**Which of the crystals that contain indium meets a target band gap**

Target: a band gap of 0.582 eV, within 0.070 eV. Candidates: 14 crystals that contain indium. Method: LDA in SIESTA, one calculation per candidate. The geometries come from an earlier relaxation with r2SCAN.

The table below gives the known mean atomic mass of each candidate.

| candidate | structure | mean atomic mass (u) |
|---|---|---|
| ScIn3Bi2N6 | C2 | 74.28 |
| InNiAg | P3m1 | 93.79 |
| YScIn2N4 | R-3m | 52.44 |
| TaNbIn2O8 | P2 | 52.62 |
| Ga2InSb3 | I-4m2 | 103.26 |
| Y2ScAlInN5 | Imm2 | 43.46 |
| ZrInNi4 | F-43m | 73.47 |
| Al4In2As3P3 | Cm | 54.60 |
| InAu9Sn2 | P-6m2 | 177.08 |
| Ta4InTe4Se4 | F-43m | 128.07 |
| ScAlInN3 | P3m1 | 38.13 |
| AlGaIn2N4 | I-4 | 47.80 |
| Y2Sc2AlInN6 | P2/m | 41.13 |
| Al5In3As8 | P3m1 | 67.42 |

The choice is guided by a trend seen earlier for crystals that contain indium: those with a higher mean atomic mass tend to have a smaller band gap. Candidate one is InAu9Sn2, and it gives 0.000 eV. The result is below the target. Moving to a lower mean atomic mass, we try Ta4InTe4Se4 (128.07 u), which gives 0.000 eV. Too low, so the next pick has a lower mean atomic mass. That is Ga2InSb3, at 103.26 u, and it comes out at 0.000 eV. That is too low, so a crystal with a lower mean atomic mass is next: ScIn3Bi2N6, whose mean atomic mass is 74.28 u. It gives 0.448 eV. A straight line through the last two results puts the target at a mean atomic mass of about 65.61 u. Of the crystals left, Al5In3As8 comes nearest, at 67.42 u, and gives 0.566 eV. That is a match, which ends the search after five runs.